At which pressure does the density of ZrWMo2N4 (P2/m) come to 10.28 g/cm³, within 0.01 g/cm³? I answered this with MACE-MPA-0 calculations in MACE. The available settings are 0, 1.5, 3 and 4.5 GPa. No runs are possible between or beyond these values.

The search began at 0 GPa, with a result of 10.23 g/cm³. The current value is too low. Pressure raises the density, so I chose 3 GPa as the next setting. It gave 10.32 g/cm³. Following a straight line through the last two runs leads to about 1.7 GPa. The nearest available setting, 1.5 GPa, gave 10.28 g/cm³. So 1.5 GPa is the setting I was looking for: it gives 10.28 g/cm³. The search ended after three runs.